# Finding the biaxial strain in the (001) plane at which MgHg3Ge2Se8 (C2) reaches a target volume per atom

At which biaxial strain in the (001) plane does MgHg3Ge2Se8 (C2) attain a volume per atom of 28.6 Å³ within 0.1 Å³? I address this question with PBE in VASP. Calculations were feasible at -0.8, 0, +0.8 and +1.6 % and at no other setting.

I begin at 0 %, where I find 27.9 Å³. At this point my result was too low. It is known that stretching a crystal usually gives it more volume, so the next setting I chose was +0.8 %, and it yielded 28.3 Å³. A straight line through the last two runs reaches the target at about +1.40 %. The nearest available setting is +1.6 %, which gives 28.6 Å³. This is close enough to 28.6 Å³ to meet the tolerance, and I stopped there.